**Dependence of the band gap of HgH4C3NCl2 (P-1) on biaxial strain in the (001) plane**

Calculations with MS-B86bl in VASP 6.6.1 are used to find the biaxial strain in the (001) plane that gives HgH4C3NCl2 (P-1) a band gap of 3.258 eV, with a tolerance of 0.008 eV. The crystal structures had been relaxed with HSE06+D3 before these calculations. Runs are available at 0, +1, +2 and +3 % and at no intermediate or further settings.

Starting at 0 %, the calculated value is 3.147 eV. The first run used a setting at one end of the available range, and the result was too low. Only settings on one side are therefore left, and +1 % was run next. It gave 3.195 eV.

The straight line through the two most recent results crosses the target at about +2.3 %. At +2 %, the nearest setting available, the result is 3.235 eV. A linear estimate based on the last two runs gives +2.6 %. This is rounded to the nearest available setting, +3 %, which gives 3.275 eV. Since +2 % and +3 % are neighbours and their results bracket 3.258 eV without either falling within the tolerance, no setting satisfies the search. The nearest result, 3.275 eV, belongs to +3 %. By linear interpolation the target would be reached at about +2.6 %.

The table below lists all runs described above in the order in which they were carried out.

| strain (%) | band gap (eV) |
|---|---|
| 0 | 3.147 |
| 1 | 3.195 |
| 2 | 3.235 |
| 3 | 3.275 |